Using rev-vdW-DF2 in CP2K 2026.2, we searched for the biaxial strain in the (001) plane that brings the mean nearest-neighbour distance of Cs2AlGaS4 (C2) to 2.6240 Å, with a tolerance of 0.0006 Å. Only the settings -2.4, -1.2, 0, +1.2 and +2.4 % were available for runs, and no values between them have been computed.

The first run, at 0 %, gave 2.6166 Å. Since stretching a crystal usually moves its atoms apart, and the value found so far was too low, the search shifted to +1.2 %, where the result was 2.6225 Å. The direction was right but the step was too small, so the following run went further, to +2.4 %, where we found 2.6241 Å. The target of 2.6240 Å is therefore met at +2.4 %, where the value is 2.6241 Å, and three runs were needed to get there. The runs suggest, by interpolation, that the precise value of 2.6240 Å would be obtained at around +2.33 %.